# Screening of crystals that contain arsenic for a given volume per atom

The aim was to find which of 10 crystals that contain arsenic has a volume per atom of 23.501 Å³, within 0.600 Å³. Candidates were calculated one after another using r2SCAN in the unnamed code.

Each candidate is listed below with its known mean atomic mass.

| candidate | structure | mean atomic mass (u) |
|---|---|---|
| Li2TaAsO6 | R3 | 37 |
| AlGa5As2P4 | Cm | 54 |
| Nb2AsC | P6_3/mmc | 68 |
| AlGaIn2As4 | R3m | 78 |
| B6AsN5 | Cm | 17 |
| Al2GaB2As5 | Imm2 | 52 |
| Al2InB3Sb5As | P1 | 74 |
| Ga5As2P2N | R3m | 57 |
| ZrAsN2Cl | I-4m2 | 46 |
| In2CuAsS2 | I-4m2 | 72 |

In earlier results for crystals that contain arsenic, crystals whose mean atomic mass is higher mostly have a larger volume per atom. We rely on this trend when selecting candidates.

The first candidate was Li2TaAsO6, with a volume per atom of 9.493 Å³. The value was too low. The next candidate, AlGaIn2As4, has a higher mean atomic mass of 78 u, and it gave 25.583 Å³. The value was too high. The next candidate, In2CuAsS2, has a lower mean atomic mass of 72 u, and it gave 23.547 Å³. It is therefore the crystal that was looked for. The search required three runs.